At what biaxial strain in the (001) plane does Zr2Ni (I4/mcm) have a strain normal to the plane of 0.9 %, to within 0.2 %? I find out with calculations in VASP, using PBE. For this question I am restricted to runs at -1.6, -0.8, +0.8 and +1.6 %.

A first calculation at +0.8 % yields −0.8 %. The value so far is too low. Since a crystal that is stretched in a plane usually gets thinner across it, I move to −1.6 %, which gives 1.9 %. On a straight line through the last two runs the target lies at about −0.71 %, so I go to −0.8 %, the nearest setting on offer. It gives 0.9 %. This result lies close enough to 0.9 %, and the search ends after three runs.